The task is to identify which of 12 crystals that contain antimony has a lattice thermal conductivity at 300 K of 63.26 W/(m K) within 2.00 W/(m K). Candidates are calculated one after another with PET-MAD-S 1.6, using UPET.

The candidates are listed below together with their Debye temperature, taken from earlier calculations.

```
candidate           elastic Debye temperature (K)
GaB2SbAs2 (P3m1)                              441
Ga5SbAsP3 (R3m)                               350
Al3Sb2As (I-4m2)                              308
Al2BSbP2 (P3m1)                               475
Sr3SbN (Pm-3m)                                307
Al7Sb2As4P (R3m)                              355
Al3Sb2As (Imm2)                               307
B3SbAsP (P3m1)                                631
GaIn2SbAs2 (P3m1)                             232
Al2GaInSb4 (P-4m2)                            238
Ga3SbAsP (P3m1)                               316
Al4Sb3As (R3m)                                295
```

The choice of the next candidate was guided by earlier results for crystals that contain antimony, according to which the lattice thermal conductivity at 300 K mostly rises with the Debye temperature. A first calculation is performed for B3SbAsP and yields a lattice thermal conductivity at 300 K of 159.49 W/(m K). Since the value is too high, the search moves to a lower Debye temperature. For Al7Sb2As4P, with 355 K, 30.07 W/(m K) is obtained. A straight line through the last two results places the target at a Debye temperature of about 426 K. Of the remaining candidates, GaB2SbAs2 (441 K) comes closest and gives 52.67 W/(m K). The straight line through the latest two results reaches the target near a Debye temperature of 481 K. Al2BSbP2, whose Debye temperature of 475 K is the closest of the remaining candidates, is calculated next and gives 61.97 W/(m K). As this value lies within the tolerance of the target, the search among the crystals was concluded with this candidate.